We want to find which of 10 crystals that contain barium has a formation energy of −1.788 eV/atom, within 0.080 eV/atom. We calculate the formation energy for one candidate at a time with LDA in SIESTA 5.4.2.

Earlier calculations supply the mean nearest-neighbour distance for all candidates, and I list them here.

\begin{tabular}{lrr}
\hline
candidate & structure & mean nearest-neighbour distance (Å) \\
\hline
BaSrSi4 & P2/m & 2.6464 \\
Ba2LiBrO6 & Fm-3m & 2.0572 \\
BaGa3Au2 & P-3m1 & 2.7401 \\
BaMnPb2 & I4/mmm & 3.0201 \\
BaSb2O6 & P-31m & 2.0948 \\
Ba2Ca2Zn3HgO8 & P4/mmm & 2.1155 \\
Ba2TiRuO6 & Pmm2 & 2.1249 \\
BaZrN2 & R-3m & 2.3877 \\
Ba4BiSb & I4mm & 3.5112 \\
RbBaInP2 & P-4m2 & 3.0086 \\
\hline
\end{tabular}

Earlier results for crystals that contain barium show that those with a larger mean nearest-neighbour distance mostly have a higher formation energy. I use this to guide the choice.

Our first calculation treats BaSb2O6 and gives a formation energy of −2.089 eV/atom. This is below the target, so we pick a crystal with a larger mean nearest-neighbour distance next: Ba2TiRuO6, with a mean nearest-neighbour distance of 2.1249 Å. It gives −3.010 eV/atom. For Ba2TiRuO6, the result departs from the target, which the rule of thumb does not predict. Other factors besides the mean nearest-neighbour distance play a role, so we continue. With the result below the target, we turn to a larger mean nearest-neighbour distance. The candidate BaGa3Au2 has a mean nearest-neighbour distance of 2.7401 Å and gives −0.453 eV/atom. A straight line through the last two results places the target at a mean nearest-neighbour distance of about 2.4189 Å. Of the remaining candidates, BaZrN2 comes closest (2.3877 Å), and it gives −1.751 eV/atom. That is close enough to −1.788 eV/atom, and the search ends with this crystal.